Goal: an effective electron mass of 0.60 mₑ, within 0.03 mₑ, among 12 crystals that contain silver. Candidates are run singly with r2SCAN+rVV10 in VASP 6.6.1. All structures had been relaxed with PBEsol before these calculations. Earlier calculations provide the following band gaps for the candidates.

\begin{tabular}{lr}
\hline
candidate & band gap (eV) \\
\hline
LiMg2Ag3C4O12 (P1) & 2.25 \\
Li3Mg2AgC4O12 (P1) & 3.48 \\
LiMgAgC2O6 (R3) & 2.89 \\
AlAgTe2 (I-42d) & 1.66 \\
In2Ag2GeS6 (Cc) & 1.20 \\
MgAg2C2O6 (R-3) & 1.87 \\
Cs2VAgO4 (Cmc2\_1) & 3.13 \\
Ag2GeS3 (Cc) & 0.67 \\
AgInTe2 (I-42d) & 0.52 \\
GaAgTe2 (I-42d) & 0.72 \\
AlGaAg2Te4 (I-4) & 1.14 \\
AlInAg2Te4 (I-4) & 1.05 \\
\hline
\end{tabular}

In earlier results for crystals that contain silver, the band gap and the effective electron mass mostly rise together. A candidate with a larger band gap is therefore expected to have a larger effective electron mass. The first candidate is Ag2GeS3, with an effective electron mass of 0.14 mₑ. The value is too low. AlAgTe2, whose band gap is larger at 1.66 eV, gives 0.13 mₑ. AlAgTe2 does not follow the rule of thumb. Its result moved away from the target, so band gap alone does not decide. To raise the value, LiMgAgC2O6 (band gap 2.89 eV, so larger) is tried: 0.85 mₑ. The last two results, joined by a straight line, point to a band gap of about 2.46 eV. Next is LiMg2Ag3C4O12 (2.25 eV): 0.71 mₑ. Estimating linearly, the target corresponds to a band gap of about 1.75 eV. MgAg2C2O6, at 1.87 eV, is run next and gives 0.59 mₑ. This is close enough to 0.60 mₑ. The crystal sought has been found after five runs.